This search looks for the biaxial strain in the (100) plane that brings the volume per atom of Na2CO3 (C2/m) to 12.01 Å³. A deviation of up to 0.03 Å³ is accepted. All runs use revPBE+D3(BJ) in SIESTA. Runs were possible only at the settings 0, +1.2, +2.4 and +3.6 %.

A first calculation at +1.2 % returns 11.63 Å³.

The result so far is too low. It is known that stretching a crystal usually gives it more volume. The next run therefore uses +2.4 %. It gives 11.83 Å³.

A straight line through the last two runs reaches the target at about +3.5 %. The nearest available setting is +3.6 %. It gives 12.02 Å³.

This value meets the target of 12.01 Å³ within the tolerance. The search is complete.